We searched 10 crystals of four elements for one with a refractive index of 3.03, within 0.05. Each candidate was calculated in turn with r2SCAN+D3(BJ)-ATM in the unnamed plane-wave code. We list below the band gap of each candidate. The values come from earlier calculations.

| candidate | structure | band gap (eV) |
|---|---|---|
| WMoSeS3 | P3m1 | 1.038 |
| ZnCd2C3N6 | C2/m | 2.729 |
| Ca2H3NO6 | P-62m | 3.352 |
| NaLuSeS | I4_1md | 2.267 |
| ZnCdC2O6 | R-3 | 3.997 |
| LiTa2AgO6 | R3 | 2.772 |
| CaAlNO | Pmc2_1 | 2.326 |
| AlGaCu2S4 | I-42m | 1.363 |
| Sr2LaNbO6 | Fm-3m | 3.637 |
| Ag2AsPN4 | I-4 | 1.696 |

For crystals of four elements, earlier results show that the refractive index is mostly lower where the band gap is larger. The search made use of this.

Ca2H3NO6 was calculated first. It gives 1.69. To raise the result, we chose WMoSeS3, whose band gap is smaller (1.038 eV). This gives 3.38. A linear estimate places the target near a band gap of 1.517 eV. The closest remaining candidate is AlGaCu2S4, with 1.363 eV, which gives 2.56. The search ended without a match. From the results so far and the search rule, the wanted crystal should have a band gap between 1.038 eV and 1.363 eV. None of the untried candidates lies in this range. The closest result was that of WMoSeS3, with 3.38.